Which of 10 point defects in crystals that contain cadmium has a change in volume per atom of -0.808 %, to within 0.100 %? We calculate the change in volume per atom for one candidate at a time, using PBE+D3(BJ) in VASP. For each candidate, the distance to the site's neighbours has been calculated before, and we gather these values in the table below.

```
candidate  crystal structure                                                             defect  mean distance to neighbours (Å)
Cd2PI                    R3m                                         Si-doped, cell of 28 atoms                           2.5385
CdHgI4                 P-4m2                                          S-doped, cell of 24 atoms                           2.4748
CdHgI2Br2              P-4m2                                         Te-doped, cell of 24 atoms                           2.7750
Cd2PCl                  P3m1                                                           5.56% Bi                           2.6382
CdCl2                   R-3m                                                             25% Sb                           2.8778
CdSn5O6                   Pm                                                            16.7% N                           2.2058
CdHgBr4                P-4m2  Al-doped, +2% biaxial strain in the (001) plane, cell of 24 atoms                           2.3528
CdPbI4                  P3m1                                         Au-doped, cell of 24 atoms                           3.0149
ZnCdSeS                  R3m                                                            14.3% P                           2.3565
CdH2O2                 P-3m1                                                             25% Ag                           2.3384
```

The search is guided by a trend seen in earlier results for point defects in crystals that contain cadmium. In these, the ones with a larger distance to the site's neighbours mostly have a larger change in volume per atom as well.

We start with CdSn5O6 with 16.7% N, for which the calculation gives -1.481 %.

Since the result is too low, we choose CdH2O2 with 25% Ag, whose distance to the site's neighbours of 2.3384 Å is larger. The calculation gives -0.837 %.

With this result the search ends, since the crystal matches the target of -0.808 %.